# Searching crystals of space group I4/mmm for one with a wanted elastic constant C12

Here is how I searched the 12 crystals of space group I4/mmm for one with an elastic constant C12 of 37.6 GPa, to within 4.0 GPa. Each elastic constant C12 was calculated separately with SevenNet-l3i5 in SevenNet 0.13.0. Each candidate's volume per atom was already available from earlier calculations, and the table below lists them.

| candidate | volume per atom (Å³) |
|---|---|
| Mg5Zn2O7 | 9.82 |
| Zr2HfCN2 | 12.44 |
| ZrHfTi2N4 | 10.93 |
| In4Ni | 22.61 |
| Y2ScAlN4 | 12.81 |
| LiZn2Tl | 18.42 |
| Ca5Te4O | 29.77 |
| Y2ScBN4 | 12.53 |
| La2AsO2 | 21.07 |
| Y2ScGaN4 | 13.05 |
| Mg2Al5 | 18.04 |
| Y2ScInN4 | 13.68 |

For crystals of space group I4/mmm, earlier results show the volume per atom and elastic constant C12 mostly move in opposite directions: where the volume per atom is larger, the elastic constant C12 is mostly lower. That guided the choice.

The search began with Mg5Zn2O7, at 70.7 GPa.

That is too high, so next I took a crystal with a larger volume per atom: Y2ScInN4, whose volume per atom is 13.68 Å³. It gave 95.5 GPa.

Contrary to the rule of thumb, Y2ScInN4 took the value further from the target, which shows that the volume per atom does not decide everything. The search went on nonetheless. Being too high, the result pointed to a crystal with a larger volume per atom. That was LiZn2Tl, at 18.42 Å³, with a result of 37.6 GPa.

That makes this crystal the one being looked for, and the search stops here.